**Finding the thickness of a film with (10-10) faces that gives SrNiO3 (P6_3mc) the wanted minimum direct gap**

I am searching for the thickness of a film with (10-10) faces that brings the minimum direct gap of SrNiO3 (P6_3mc) to 1.706 eV, within 0.010 eV. Each run is an LDA+U calculation in SIESTA. The structures are not relaxed at this level. I took them from an HSE06 relaxation done beforehand. For this, I am restricted to runs at 4.6, 9.3, 13.9 and 18.5 Å.

Starting at 4.6 Å, I get 1.895 eV.

My starting point was already at the end of the range, and the result there was too high. That leaves only one direction to go, so the next run was 9.3 Å, which gave 1.709 eV.

This is within tolerance, so the search ends after two runs.